## A crystal with a chosen ionisation energy among films with (110) faces that contain nitrogen

The question is which of 10 films with (110) faces that contain nitrogen reaches an ionisation energy of 7.535 eV, within 0.200 eV. Each candidate is calculated in turn, with HSE06@PBE in GPAW 26.7.0. The crystal structures were relaxed beforehand with PBE, a different method. Earlier calculations give the band gap of each candidate. The table lists them.

```
candidate        crystal structure                     film  band gap (eV)
MgSiN2(110)                  I-42d                    9.8 Å          3.858
Al2Ga3N5(110)                    –   8 Å, Al at the surface          2.665
Ca3BN3(110)                 P4/mmm                   10.1 Å          1.775
MgHfN2(110)                  I-42d                    3.4 Å          2.356
Li2Zn3InN3(110)                  –  10 Å, In at the surface          1.744
Ge2N2O(110)                   Imm2                    5.9 Å          2.569
YN(110)                  rock salt                    6.9 Å          1.919
BN(110)                          –    9 Å, B at the surface          3.776
NbNO(110)                   I4_1md                    5.6 Å          3.329
LiNO2(110)                    Imm2                   13.9 Å          4.019
```

For films with (110) faces that contain nitrogen, earlier results link band gap and ionisation energy. A larger band gap mostly comes with a higher ionisation energy. The choice below follows this. The first candidate, MgSiN2(110), gives 6.250 eV. Below the target. Next candidate: LiNO2(110), with a larger band gap of 4.019 eV. Result: 7.564 eV. This crystal is the one sought. The search ends.